Here is the question. At which biaxial strain in the (0001) plane does the density of NiCl2 (R-3m) reach 3.642 g/cm³, within 0.010 g/cm³? We answer it with rev-vdW-DF2 calculations in VASP. Nothing between the listed points is computed. The available settings are -2, -1, 0, +1 and +2 %.

Start with 0 %. The value comes out at 3.695 g/cm³. Right now we are too high. From physics, stretching a crystal usually lowers its density. So the next run should use +1 %. That run gives 3.647 g/cm³. This meets the target 3.642 g/cm³ within the tolerance. No more runs are needed.